For Ge2N2O (Cmc2_1), the aim is to locate the strain along [010] under uniaxial stress at which the minimum direct gap equals 5.461 eV within 0.005 eV. The runs below were done with HISS in the unnamed code. All structures were first relaxed with r2SCAN, and the properties were then calculated on those geometries. For this question the available runs cover -2, -1, 0, +1 and +2 % only.

The search begins at 0 %, where the result is 5.529 eV.

Since the result is too high and one run cannot indicate the direction, -2 % is tried next, with the result 5.563 eV.

The value moved in the wrong direction, so the search turns around to +1 %, which yields 5.500 eV.

By a linear estimate from the last two runs, the target should lie near +2.9 %. Using the closest available setting, +2 %, gives 5.462 eV.

The result lies within the allowed deviation from the target, so the search ends after four runs.

All runs from the steps above are collected in the table below, kept in the order in which they were done.

```
strain (%),minimum direct gap (eV)
0,5.529
-2,5.563
1,5.500
2,5.462
```